Search among 11 crystals that contain silicon for a volume per atom of 14.20 Å³, tolerance 0.20 Å³. Each candidate run separately with PBE in VASP 6.6.1.

Mean atomic mass for all candidates, known beforehand:

```
candidate              mean atomic mass (u)
NbMoSi2Ge2 (F222)                      65.0
Ni4Pt2Si3 (Amm2)                       78.8
TaNiSi (half-Heusler)                  89.2
YAlCo3Si (P-6m2)                       53.5
TiSi2SnO8 (Imm2)                       29.2
InFeNi21Si6 (F-43m)                    54.2
TiPtSi2 (Pmc2_1)                       74.8
Ti3Co2SiP2 (Cmcm)                      43.9
NbWSi4 (Amm2)                          64.8
Hf3WSi4 (Pmm2)                        104.0
SiSe2 (P6_222)                         62.0
```

For crystals that contain silicon, a higher mean atomic mass mostly goes with a larger volume per atom. That is from earlier results. We use it to pick the next candidate.

1. First calculation, Ti3Co2SiP2: 13.06 Å³.
2. Too low a result points to a higher mean atomic mass, and YAlCo3Si, at 53.5 u, is calculated next, yielding 14.17 Å³.

So this crystal meets the target of 14.20 Å³. Search finished after two runs.